Which pressure gives InAg3 (Cu3Au type) a bulk modulus of 145.3 GPa within 2.0 GPa? Calculations with PBEsol in VASP 6.6.1 answer this. No settings other than 0, 2.5, 5 and 7.5 GPa can be run.

Starting from 0 GPa gives 103.5 GPa. At the end of the range, the first run fell short of the target. That leaves the settings on one side only. With 2.5 GPa, the result is 118.1 GPa. The last two runs, joined by a straight line, point to about 7.2 GPa. At 7.5 GPa, the nearest setting available, the result is 145.9 GPa. That matches the target of 145.3 GPa within the tolerance, and the search stops here.